For LaAlO3 (cubic perovskite), the question is which biaxial strain in the (001) plane gives a minimum direct gap of 5.144 eV, to within 0.020 eV. It is answered with HSE06@PBE calculations in GPAW 26.7.0. Before the calculations, the structures were relaxed using PBEsol. The choice of setting is confined to -2.25, -1.5, -0.75 and 0 %.

The search starts at 0 %, which gives 5.347 eV. The first run used a setting at one end of the available range, and its value was too high. Only settings on one side therefore remain, and the next is −1.5 %, which gives 5.134 eV. That meets the target of 5.144 eV within the tolerance, and the search stops after two runs.